Using PBE as run in VASP, calculations are performed for Al (fcc) at several values of the share of Al replaced by Ag until its density lies within 0.40 g/cm³ of 6.49 g/cm³. Runs can be carried out only at 0, 25, 50, 75 and 100 %, so the answer has to be found among these settings.

The search begins at 25 %, where the result is 4.62 g/cm³. This falls short of the target. To learn which way the setting has to go, a second run is made at 0 %, giving 2.71 g/cm³. The last two runs define a straight line that crosses the target at about 49 %. Of the available settings, 50 % is closest, and it yields 6.59 g/cm³. This result lies close enough to the target, so no further runs are needed.